**Crystals of space group P-3m1: search by formation energy**

Among 12 crystals of space group P-3m1, a crystal is sought whose formation energy is −1.83 eV/atom ± 0.07 eV/atom. Candidates are calculated one by one with r2SCAN in the unnamed plane-wave code. The mean nearest-neighbour distance of each candidate is known from earlier calculations and is listed below.

| candidate | mean nearest-neighbour distance (Å) |
|---|---|
| CrMo3N4 | 2.118 |
| AlGaAg2O4 | 1.994 |
| HfV2C3 | 2.136 |
| TiAg | 2.824 |
| Sc5AlN6 | 2.206 |
| Mg2SnSe3 | 2.802 |
| LaAlSi2 | 2.644 |
| NiAuSn2 | 2.635 |
| TiPdTe4 | 2.739 |
| Ti4In2BO | 2.357 |
| MgSc2HfO6 | 2.028 |
| ZrTa2C3 | 2.252 |

Rule from earlier results, limited to crystals of space group P-3m1: a larger mean nearest-neighbour distance mostly goes with a higher formation energy. This rule guides the choice.

Starting with Mg2SnSe3, the calculated formation energy is −1.06 eV/atom. Too high. Next: NiAuSn2, with a smaller mean nearest-neighbour distance (2.635 Å). Result: −0.20 eV/atom. The result for NiAuSn2 runs counter to the expected trend and moves away from the target, which shows that more than the mean nearest-neighbour distance is involved. Further candidates are calculated. Since the value lies above the target, CrMo3N4 is chosen for its smaller mean nearest-neighbour distance of 2.118 Å. It yields −0.47 eV/atom. Since the value lies above the target, AlGaAg2O4 is chosen for its smaller mean nearest-neighbour distance of 1.994 Å. It yields −1.80 eV/atom. With this result the crystal matches the target of −1.83 eV/atom within the tolerance, and the search stops.